**Search among crystals that contain boron for a target formation energy**

This search covers 9 crystals that contain boron. It looks for a formation energy of −0.2536 eV/atom, within 0.0300 eV/atom. Each run is a PBEsol calculation in the unnamed code for a single candidate. The following table gives each candidate with its mean atomic mass, known beforehand.

```
candidate          mean atomic mass (u)
LiMg4B3N6 (Im-3m)                    16
In2B2SbAsN2 (R3m)                    59
GaAg2BTe2Se2 (C2)                    89
Ta2BP (R-3m)                        101
Ga3InB2P6 (C2)                       44
YB6 (Pm-3m)                          22
VCrB4 (Pmma)                         24
AlB3AsN3 (P3m1)                      22
GaIn2B3Sb6 (P3m1)                    89
```

Earlier results for crystals that contain boron show a trend. Those with a higher mean atomic mass mostly have a higher formation energy. This guides the choice of candidates.

First, VCrB4 is tried. Its formation energy is −0.5875 eV/atom.

Since the value is too low, In2B2SbAsN2 follows. Its mean atomic mass of 59 u is higher. The calculation gives −0.0002 eV/atom.

A straight line through the last two results puts the target at a mean atomic mass of about 44 u. Among those left, Ga3InB2P6 comes nearest, at 44 u. It gives −0.2481 eV/atom.

This crystal matches the target of −0.2536 eV/atom. The search is complete after three runs.